Question: at which strain along [110] under uniaxial stress does the band gap of GaP (zinc blende) reach 1.293 eV, within 0.030 eV? We answer this with PBEsol calculations in VASP 6.6.1. Runs are only possible at 0, +1.5, +3 and +4.5 %.

The first run, at 0 %, gives 1.456 eV.

The opening run used one end of the settings. Its value is above what we want. Only the settings on one side can help now. With +1.5 %, the result is 1.313 eV.

The result falls within the tolerance. The search is done, with two runs in total.